A screen of crystals of space group Cmc2_1 by band gap

We looked for a crystal among 9 crystals of space group Cmc2_1 whose band gap is 0.465 eV, with a tolerance of 0.080 eV. Each candidate was calculated in turn with AM05 in VASP 6.6.1. The geometries were relaxed first, using r2SCAN, and then kept fixed for these calculations. We already have the mean atomic mass for all candidates. It is given in the following table.

```
candidate,mean atomic mass (u)
MgZn3O4,35.6
MgCd2Se3,81.0
MgZnCd2O4,47.3
Ag2SiTe3,104.4
Na2GeS3,35.8
Ag2GeS3,64.1
Ti2N2O,27.9
MgCd3O4,53.2
Ge2N2O,37.9
```

Among crystals of space group Cmc2_1, earlier results show that a smaller band gap is mostly found where the mean atomic mass is higher. This guided our choice. We started with MgZn3O4, which gives 1.388 eV. The value is above the target, so we picked MgCd3O4, which has a higher mean atomic mass (53.2 u). Its result is 0.521 eV. This crystal fits the target of 0.465 eV, and the search ends after two runs.